The task is to find the strain along [110] under uniaxial stress at which PbTiO3 (P4mm) has a volume per atom of 12.799 Å³, within 0.004 Å³. I use PET-OMat-S+D3(BJ) in UPET 0.3.1 for the calculations. Keep in mind that the calculations cover just 0, +0.8, +1.6 and +2.4 %. Values in between were not computed.

At 0 %, the first result is 12.893 Å³. Too high on the first run, at a setting that cannot be pushed further: so the remaining candidates all lie on one side. The next run uses +1.6 % and gives 12.810 Å³. That step was in the right direction, though too small. At +2.4 %, further along, I get 12.799 Å³. That is within the tolerance, which ends the search.